The question is which thickness of a film with (111) faces brings the mean nearest-neighbour distance of LaB6 (Pm-3m) to 1.810 Å, within 0.001 Å. Calculations with PBEsol in GPAW answer it. The available settings are 4.8, 7.2, 9.5 and 11.9 Å. No others can be run.

The search starts at 7.2 Å. The result is 1.827 Å. That is too high. The direction is not yet clear, so a second run follows at 4.8 Å. It gives 1.810 Å. This is close enough to 1.810 Å. The search is complete.